Finding a crystal with a chosen minimum direct gap among crystals that contain germanium

Calculations with revTPSS in VASP are used to find, among 11 crystals that contain germanium, one whose minimum direct gap is 1.399 eV within 0.070 eV. Candidates are taken one at a time. All crystal structures were relaxed beforehand with rev-vdW-DF2. For every candidate, the mean atomic mass is known in advance:

| candidate | structure | mean atomic mass (u) |
|---|---|---|
| GeBiSbS4 | R3m | 75.94 |
| Ge3SnSe3S | Pm | 75.70 |
| CaGeCl4 | P4/nmm | 42.42 |
| GeSn3O4 | P2_1 | 61.59 |
| ScGe2SbTe5 | P3m1 | 105.55 |
| MgGe3O4 | P4mm | 38.27 |
| Ge4SnTe4S | R3m | 95.17 |
| GeSb2Se4 | R3m | 90.29 |
| GeSe | Pnma | 75.80 |
| Mg3GeO4 | Cm | 26.19 |
| Ge8Te2Se3S3 | Pm | 73.08 |

For crystals that contain germanium, previous results indicate that the mean atomic mass and the minimum direct gap tend to move in opposite directions, a higher mean atomic mass mostly accompanying a smaller minimum direct gap. The next candidate is chosen with this in mind.

First, GeSb2Se4 is calculated, giving a minimum direct gap of 0.296 eV. This is too low, so the next candidate has a lower mean atomic mass: GeSn3O4, with 61.59 u. It gives 1.432 eV. This is the crystal sought, as its value is close enough to 1.399 eV.